Finding a crystal with a set mean nearest-neighbour distance among crystals of space group Cm

The question is which of 11 crystals of space group Cm reaches a mean nearest-neighbour distance of 2.650 Å, within 0.008 Å. We answer it by calculating one candidate after the other with PBE+D3(BJ) in GPAW.

The following table gives the mean atomic mass of all candidates, known before the search begins.

| candidate | mean atomic mass (u) |
|---|---|
| In6Te4Se3S2 | 100.02 |
| In4Te3S3 | 93.83 |
| NbMoO4 | 42.14 |
| GeSnBi4Se8 | 118.50 |
| GaIn3Se4 | 91.26 |
| TaWSe2S2 | 97.81 |
| ZrHfTaS6 | 71.45 |
| Ga8Te3Se3S2 | 77.60 |
| WSnS4 | 71.80 |
| Hf2SeS3 | 88.69 |
| Ga4TeSe3 | 80.43 |

To choose the next candidate, we use a trend seen in earlier results for crystals of space group Cm: where the mean atomic mass is higher, the mean nearest-neighbour distance is mostly larger as well. The first candidate is In4Te3S3, and its mean nearest-neighbour distance comes out as 2.615 Å. Since we are below the target, we choose a crystal with a higher mean atomic mass. TaWSe2S2, at 97.81 u, gives 2.469 Å. Contrary to the rule of thumb, TaWSe2S2 took us further from the target. The mean atomic mass is evidently not the only factor, so we carry on. Since we are below the target, we choose a crystal with a higher mean atomic mass. GeSnBi4Se8, at 118.50 u, gives 2.832 Å. A straight line through the last two results puts the target at a mean atomic mass of about 108.13 u. Among the crystals left, In6Te4Se3S2 comes nearest, with 100.02 u, and it gives 2.648 Å. This crystal meets the requirement, which completes the search.